Setting the band gap of W2SeS3 (Cm) by varying the biaxial strain in the (100) plane

The aim is the biaxial strain in the (100) plane at which W2SeS3 (Cm) has a band gap of 1.118 eV, to within 0.020 eV. Calculations use r2SCAN+D3(BJ) in VASP. The choice is limited to -1.2, 0, +1.2 and +2.4 %, since calculations are possible at these settings and at no others.

First, −1.2 %: the run gives 1.167 eV.
The opening run, at the extreme setting, gave a value above the target. That leaves settings on a single side, and +1.2 % came next, with a result of 0.954 eV.
The target lies between the results at −1.2 % and +1.2 %, so 0 % comes next. It gives 1.107 eV.
This is within the tolerance. The search is complete after three runs.
By interpolation between runs, the exact value 1.118 eV corresponds to about −0.22 %.